The task is to find the biaxial strain in the (0001) plane at which TiSnS4 (P-3m1) has a mean nearest-neighbour distance of 2.5043 Å, within 0.0010 Å. I use PBE+D3(BJ) in VASP for the calculations. Keep in mind that the calculations cover just 0, +0.8, +1.6 and +2.4 %. Values in between were not computed.

At 0 %, the first result is 2.4975 Å. With the value too low, I look at what we know: stretching a crystal usually moves its atoms apart. This points me to +1.6 %, and that run gives 2.5116 Å.

The linear estimate from the last two runs is about +0.77 %. I use +0.8 %, the nearest available setting, which gives 2.5045 Å. That is close enough to 2.5043 Å, and the search ends.